We have 11 crystals of space group P3m1, and we want the one whose mean nearest-neighbour distance comes to 1.9270 Å, give or take 0.0300 Å. Each candidate gets its own PBE calculation in VASP. To guide the choice we have the mean atomic mass for all candidates, as listed here.

| candidate | mean atomic mass (u) |
|---|---|
| Cu5Hg | 86.4 |
| AlIn2As2P | 72.9 |
| Y3Sc2GaN6 | 42.5 |
| Ga2InN3 | 49.4 |
| Zn2PbSeS2 | 80.2 |
| MoSi3C4 | 28.5 |
| TaNbVN3 | 61.1 |
| In3As2N | 84.7 |
| GaAlN2 | 31.2 |
| MgHg3Te2S2 | 118.2 |
| In2CuAu3SnBi2 | 157.9 |

We can use a trend from earlier results: among crystals of space group P3m1, the mean atomic mass and the mean nearest-neighbour distance mostly rise together. So when the mean nearest-neighbour distance should be larger, we pick a candidate whose mean atomic mass is higher.

Our first choice is Cu5Hg, and we get 2.5729 Å. Too high. MoSi3C4, whose mean atomic mass is 28.5 u, is lower in mean atomic mass and gives 1.9115 Å. That settles it: this is the crystal we were looking for, found after two runs.